A density of 5.6 g/cm³, with a tolerance of 0.2 g/cm³, is to be found among 9 crystals that contain titanium. Each candidate is calculated separately with r2SCAN in the unnamed code. The known values of mean atomic mass for all candidates are given in the following table.

```
candidate   structure  mean atomic mass (u)
TiCuIrW          P4mm                121.87
TiNb2Si2       P4/mbm                 57.97
ZrTiO4           Pmma                 33.85
Ti2AlO5          Cmcm                 25.34
HfTi2MoSi4         Pm                 60.31
Sr2TiNbO6        I4/m                 41.20
ZrTi2TaSi8       Amm2                 49.38
TiPbBi2O6        Pmm2                 76.90
HfTiSi         P4/nmm                 84.81
```

For crystals that contain titanium, earlier results show that a higher mean atomic mass mostly goes with a higher density. This was used to guide the choice. The search begins with TiNb2Si2. Its density comes out as 6.2 g/cm³. Too high a value is obtained, so the search moves to a lower mean atomic mass. ZrTi2TaSi8, at 49.38 u, gives 5.5 g/cm³. This is therefore the crystal that was being looked for, with the target of 5.6 g/cm³ met within tolerance.